# A search among crystals of four elements for a crystal with a given band gap

Which of 13 crystals of four elements has a band gap of 2.413 eV, within 0.080 eV? We calculate the band gap one candidate at a time with vdW-DF2 in SIESTA. The crystal structures used here had been relaxed beforehand with a different method, PBE. The following table collects the mean atomic mass, which is known in advance for all candidates.

| candidate | structure | mean atomic mass (u) |
|---|---|---|
| Zr4HfCN4 | R3m | 61.14 |
| Zr2PtSnS8 | C2/m | 62.73 |
| Sc3Al3In2N8 | Cm | 34.84 |
| HfTi2Ni3Sn3 | Imm2 | 89.60 |
| ZnGa4CdO8 | F-43m | 41.76 |
| Mn2Ni6Pd3Pt | Pmm2 | 81.36 |
| RbTiSeO | Pmm2 | 57.08 |
| Mg2SiSnN4 | I-4 | 31.43 |
| Cs2Au2Br3Cl3 | Fmm2 | 100.58 |
| Al3CoPtRh | P4mm | 72.98 |
| Sr2NiWS6 | Fm-3m | 61.01 |
| Ba2SrTi3O9 | P-3m1 | 43.32 |
| ZnGeSeC | R3m | 57.25 |

Previous results for crystals of four elements suggest that their band gap mostly falls as the mean atomic mass rises, being smaller where the mean atomic mass is higher. This relation guided which candidates were tried.

1. The search starts with Al3CoPtRh, for which the band gap is 0.000 eV.
2. The value falls short of the target, so the next candidate has a lower mean atomic mass. This is Mg2SiSnN4, with 31.43 u, and it gives 2.363 eV.

That places it within the tolerance, and the search concludes after two runs.